I search for the strain along [1-100] under uniaxial stress at which the volume per atom of Al2InP3 (P3m1) comes to 22.450 Å³, accepting a deviation of 0.010 Å³. Each run is a MACE-MPA-0 calculation in MACE 0.3.16. For the calculations, I am limited to -1, 0, +1 and +2 %.

The first run, at 0 %, gives 22.548 Å³.

-1 % is the next setting I try, because the value is too high and stretching a crystal usually gives it more volume. It yields 22.453 Å³.

That is close enough to the target of 22.450 Å³, and I stop.